Matching a target minimum optical phonon frequency within crystals that contain tin

Using SevenNet-0 in SevenNet, I calculate the minimum optical phonon frequency of 11 crystals that contain tin one at a time until one reaches 131.1 cm⁻¹ within 3.0 cm⁻¹.

The table gives the bulk modulus of each candidate, taken from earlier calculations.

| candidate | bulk modulus (GPa) |
|---|---|
| Co2NiSn6 (P-3m1) | 90.58 |
| Si6GeSnC6 (R3m) | 154.01 |
| Zn2SiSnAs4 (Ama2) | 52.04 |
| Si2Sn2C (R3m) | 57.27 |
| CoNiPd4Sn2 (Pmmm) | 158.25 |
| V6SnSb (Pm-3) | 150.96 |
| Ag2PdSn (Pm) | 77.92 |
| HfSiSn2O8 (P2) | 197.98 |
| Si3GeSn6 (Cm) | 50.35 |
| Ba3ZrSn2O9 (Cmmm) | 142.57 |
| SiSn2PbO8 (P2) | 177.31 |

Earlier results for crystals that contain tin show that those with a higher bulk modulus mostly have a higher minimum optical phonon frequency. I use this to choose the next candidate.

I start with V6SnSb, which gives 91.4 cm⁻¹. Too low, so I move to a higher bulk modulus and pick HfSiSn2O8 (197.98 GPa). The result is 129.5 cm⁻¹. This is the crystal I was looking for, so the search ends here.